We look for the strain along [0001] under uniaxial stress at which the volume per atom of ZnS (R3m) reaches 19.411 Å³ within 0.020 Å³, and answer this with r2SCAN calculations in VASP 6.6.1. Only the settings -1.5, -0.75, 0, +0.75 and +1.5 % are open to calculation.

A first calculation at 0 % gives 19.563 Å³. So far the result is too high, and stretching a crystal usually gives it more volume. The search therefore continues with -0.75 % and obtains 19.491 Å³. A straight line through the last two runs reaches the target at about -1.58 %. The nearest available setting is -1.5 %, and it gives 19.409 Å³. The result meets the target within the tolerance, and the search stops after three runs.